What pressure puts the lattice parameter c of NbAlO4 (P-4m2) at 5.026 Å? Within 0.010 Å is good enough. We try settings one by one with vdW-DF in SIESTA. We can't pick any setting we like. We can run at 0, 5, 10 and 20 GPa, and only there.

Let's begin at 0 GPa. We get 5.304 Å. Our value is too high. Because pressure usually shortens the lattice parameters, the next step is 5 GPa. It gives 5.216 Å. The straight line through the last two results reaches the target near 15.8 GPa. So next is 20 GPa, the closest we have. That gives 5.028 Å. 5.028 Å at 20 GPa. That's close enough to 5.026 Å, and we stop after three runs.